This search targets an ionisation energy of 7.0 eV (within 0.1 eV) among 12 films that contain cadmium. I calculate candidates one by one with PBE0@PBE in GPAW 26.7.0. The structures used here had been relaxed beforehand with PBEsol, a different method.

The band gap of each candidate is known from earlier calculations and is listed in the table below.

```
candidate	crystal structure	film	band gap (eV)
MgCd3O4(010)	Amm2	13.0 Å	2.28
CdZnS2(11-20)	P3m1	7.9 Å	3.95
CdPbS2(10-10)	R-3m	5.8 Å	2.53
CdS(110)	zinc blende	4.2 Å	3.77
ZnCd3HgTe5(010)	Cm	4.5 Å	3.28
CdF2(110)	fluorite	9.5 Å	5.77
Cd2PI(11-20)	P3m1	10.9 Å	2.43
BaCdTe2(110)	–	10 Å, Cd at the surface	1.57
CdSe(110)	zinc blende	17.2 Å	2.50
CdSnO3(11-20)	R-3	8.2 Å	3.30
Cd2As2SO6(110)	–	11 Å, S at the surface	3.99
Cd4Se3S(10-10)	–	15 Å, S at the surface	2.57
```

For films that contain cadmium, earlier results indicate that the ionisation energy is mostly higher where the band gap is larger. This guides my choice.

For the first candidate, Cd4Se3S(10-10), the calculation gives 6.7 eV. With the result below the target, I move to ZnCd3HgTe5(010), whose band gap of 3.28 eV is larger. The calculation gives 6.1 eV. ZnCd3HgTe5(010) does not follow the rule of thumb, indicating that factors other than the band gap also count. Since the value is too low, the next candidate should have a larger band gap. I take Cd2As2SO6(110) (3.99 eV), which yields 8.2 eV. The last two results, joined by a straight line, place the target at a band gap of roughly 3.58 eV. I take CdS(110), whose band gap of 3.77 eV is closest, and obtain 7.0 eV. The value agrees with 7.0 eV within the tolerance, so this crystal is the answer to the search.